Task: find the uniaxial strain along z at which the pressure of NaF (rock salt) reaches 1.56 GPa, within 0.06 GPa. Calculations with PBEsol in the unnamed code. Runs are available only at -3, -2.5, -2, -1, -0.5, +0.5, +1, +1.5, +2, +2.5 and +3 %.

First run at +3 % gives -1.25 GPa. The result is too low, and stretching a crystal lowers the pressure in it. That points to +2.5 %, which was run next and gives -1.06 GPa. A line through the last two results gives about -4.39 %. Nearest setting is -3 %, result 1.71 GPa. Estimate by straight line: -2.70 %. Next run at -2.5 %: 1.39 GPa. Search ends without a match. The target, 1.56 GPa, falls between the results for the adjacent settings -3 % and -2.5 %, and both miss the tolerance. -3 % comes closest with 1.71 GPa. A straight line between them crosses the target near -2.77 %.